To find which of 13 crystals of space group I-42d has a density of 4.305 g/cm³ within 0.100 g/cm³, calculations with r2SCAN+D3(BJ)-ATM in the unnamed plane-wave code were carried out candidate by candidate.

The mean atomic mass of each candidate is already known and is listed below.

\begin{tabular}{lr}
\hline
candidate & mean atomic mass (u) \\
\hline
SnO2 & 50 \\
MgGeBi2 & 129 \\
MgCdO2 & 42 \\
InAgSe2 & 95 \\
InCuSe2 & 84 \\
CdGeAs2 & 84 \\
MgSiAs2 & 51 \\
AlAgS2 & 50 \\
GaAuSe2 & 106 \\
AgGaS2 & 60 \\
MgGeN2 & 31 \\
LiGaSe2 & 59 \\
TiSi3O8 & 22 \\
\hline
\end{tabular}

Among crystals of space group I-42d, a higher mean atomic mass has been found in earlier results to go mostly with a higher density, and the choice of candidates was guided accordingly.

A value of 3.938 g/cm³ was obtained for the first candidate, AlAgS2. This result is too low, so a candidate with a higher mean atomic mass was taken next: LiGaSe2, with a mean atomic mass of 59 u. It gave 4.245 g/cm³. This crystal is thus the one that was looked for, and no further candidates were calculated.